### SiO2 (rutile): adjusting strain along [100] under uniaxial stress to reach a wanted volume per atom

To see at which strain along [100] under uniaxial stress SiO2 (rutile) attains a volume per atom of 7.48 Å³, within 0.01 Å³, we run a sequence of calculations with non-SCC DFTB in DFTB+. It is worth stating the constraint explicitly: the only settings available for runs are -3, -1.5, 0, +1.5 and +3 %.

The first calculation is done at +1.5 %. It gives 7.52 Å³.

The value so far is too high. Since stretching a crystal usually gives it more volume, the next setting should lie on the side this indicates, and so we take 0 %, which gives 7.48 Å³. This result is within the tolerance, so the search is finished.